This search looks for the share of Co replaced by Ir that gives CoSn (P6/mmm) a density of 12.73 g/cm³, to within 0.20 g/cm³. Each run is an LAK calculation in VASP 6.6.1. Runs can be made at 0, 33.3, 66.7 and 100 % only.

The first run is made at 0 %. The result is 8.49 g/cm³. A result that is too low at an extreme setting leaves settings on one side only. The search therefore continued with 33.3 %. This run gave 10.00 g/cm³.

By a linear estimate, the target lies at about 94 %. The run is made at 100 %, the nearest possible setting. It yields 12.66 g/cm³. The result lies within the tolerance. No further runs were needed.